We want to find the pressure at which the minimum direct gap of AgPbBrO (P4/nmm) comes to 0.250 eV, to within 0.001 eV, and use optB88-vdW calculations in VASP for this purpose. The crystal structures used here had been relaxed beforehand with r2SCAN+rVV10. The calculations can only be run at the following settings: 0, 1, 2, 3 and 4 GPa.

We start at 1 GPa and obtain 0.252 eV. Too high, then. To learn which way to go, a second run is made at 0 GPa, and it gives 0.250 eV. With this value inside the tolerance, the search is complete after two runs.